We look for the strain along [001] under uniaxial stress at which the density of Ti4TaAlGa4 (C2/m) reaches 6.981 g/cm³, within 0.006 g/cm³, using PBE in GPAW 26.7.0. The available settings are -2, -1, 0, +1 and +2 %, and runs are limited to these.

A first run at 0 % returns 7.026 g/cm³. Next comes +1 %, chosen because stretching a crystal usually lowers its density and the value so far is too high. This run gives 6.998 g/cm³.

A straight line through the last two runs reaches the target at about +1.6 %. The nearest available setting is +2 %, which gives 6.970 g/cm³. Neither +1 % nor +2 %, which are neighbours among the available settings, gives a result within the tolerance, although 6.981 g/cm³ lies between the two. Of these, +2 % is closer, with 6.970 g/cm³. A linear estimate places the target near +1.6 %.